The search covers 9 crystals of space group P6_3/mmc. Its aim is a minimum direct gap of 2.3 eV, within 0.1 eV. Each step is one calculation with HSE06@PBE in GPAW. These calculations start from structures relaxed with r2SCAN+rVV10.

The candidates and their known mean atomic masses are listed below.

| candidate | mean atomic mass (u) |
|---|---|
| WTe2 | 146.3 |
| MoTe2 | 117.0 |
| WSe2 | 113.9 |
| WS2 | 82.7 |
| WO2 | 71.9 |
| AlN | 20.5 |
| GaN | 41.9 |
| BN | 12.4 |
| MoSe2 | 84.6 |

Earlier results for crystals of space group P6_3/mmc show a trend. Those with a higher mean atomic mass mostly have a smaller minimum direct gap. This guides the choice of candidate. The search starts with BN. The result is 4.9 eV. The value is too high. The search moves to a higher mean atomic mass. For WSe2, with 113.9 u, the result is 2.0 eV. A result that is too low calls for a lower mean atomic mass. The candidate MoSe2 has 84.6 u. It yields 1.8 eV. The result for MoSe2 moved away from the target. This runs against the rule of thumb. So the mean atomic mass is not all that counts. The search goes on. A result that is too low calls for a lower mean atomic mass. The candidate WO2 has 71.9 u. It yields 2.3 eV. The crystal matches the target within the tolerance. No further candidates are needed.